# Locating the strain along [001] under uniaxial stress at which Fe4Co3Ni (Im-3m) reaches a target volume per atom

We search for the strain along [001] under uniaxial stress at which the volume per atom of Fe4Co3Ni (Im-3m) reaches 11.325 Å³ within 0.004 Å³, using EAM calculations in LAMMPS. The available settings are limited to -4.5, -3, -1.5 and 0 %.

The first run, at 0 %, gives 11.410 Å³. We know that stretching a crystal usually gives it more volume. As the present value is too high, the search continues with -3 % and obtains 11.358 Å³. A straight line through the last two runs reaches the target at about -4.9 %. The nearest available setting is -4.5 %, which gives 11.323 Å³. The search therefore ends after three runs, since the result falls within the tolerance.

The next table records the complete sequence of runs described in this section, in the order in which we made them.

| strain (%) | volume per atom (Å³) |
|---|---|
| 0 | 11.410 |
| -3 | 11.358 |
| -4.5 | 11.323 |